### Which of the crystals of space group Fm-3m has the required minimum direct gap

We searched 11 crystals of space group Fm-3m for a minimum direct gap of 3.41 eV (tolerance 0.09 eV), calculating one candidate after another with PBEsol in PySCF 2.15.1. The crystal structures had been relaxed beforehand with r2SCAN.

Each candidate's mean atomic mass, already known, is given below.

```
candidate  mean atomic mass (u)
Cs2SnCl6                     66
Cs2SnBr6                     96
Cs2TeBr6                     97
Sr2ZrHfO6                    54
Tl2PtCl6                     91
Sr2HfPbO6                    66
Cs2PbCl6                     76
Rb2PtI6                     125
Cs2ZrCl6                     63
Cs2PtBr6                    104
Sr2HfSnO6                    57
```

For crystals of space group Fm-3m, earlier results show that a higher mean atomic mass mostly goes with a smaller minimum direct gap. The choice of candidate follows this. The search starts with Rb2PtI6, giving 0.45 eV. Below the target, hence a lower mean atomic mass: Cs2SnCl6, with 66 u, gives 2.62 eV. The value is too low, so the next candidate, Sr2ZrHfO6, has a lower mean atomic mass (54 u). It yields 3.42 eV. This crystal matches the target of 3.41 eV, and the search stops.